Control of the mean nearest-neighbour distance of TiRu2Mo (P4/mmm) by the strain along [001] under uniaxial stress

Using PBE in VASP, we determine the strain along [001] under uniaxial stress at which TiRu2Mo (P4/mmm) attains a mean nearest-neighbour distance of 2.658 Å, to within 0.001 Å. We compute this quantity only at 0, +1, +2 and +3 %.

A first calculation at 0 % gives 2.646 Å.

Because stretching a crystal usually moves its atoms apart and the present value is too low, we choose +1 % as the next setting. It gives 2.650 Å.

A linear estimate from the last two runs puts the target near +3.0 %, so we run at +3 %, the closest available setting, and obtain 2.658 Å.

This result lies within the tolerance, and the search ends.